# Crystals of three elements with a target effective electron mass: a computational search

To identify which of 11 crystals of three elements has an effective electron mass of 0.313 mₑ within 0.030 mₑ, we compute the effective electron mass of individual candidates sequentially with WC in ABINIT.

Previously calculated values of the band gap are available for all candidates and are reported in the table that follows.

```
candidate         structure  band gap (eV)
BaTiO3                 Amm2           2.10
TaFeSb         half-Heusler           0.86
LiInTe2                P3m1           0.35
BaTiO3                  R3m           2.28
CaSiO3     cubic perovskite           3.94
KTaO3      cubic perovskite           2.10
TiSiO4                F-43m           4.15
BaTiO3     cubic perovskite           1.75
PbTiO3                 Amm2           1.89
Rb2PtCl6              Fm-3m           1.86
Cs2PdBr6              Fm-3m           0.63
```

The choice of the next candidate is informed by earlier results for crystals of three elements, in which the effective electron mass tends to be larger where the band gap is larger.

We begin with TiSiO4, for which the effective electron mass comes out as 3.610 mₑ. This result is too high, so a crystal with a smaller band gap is chosen next: LiInTe2, with a band gap of 0.35 eV. It gives 0.331 mₑ. The calculated value for LiInTe2, 0.331 mₑ, fulfils the target of 0.313 mₑ, ending the search after two runs.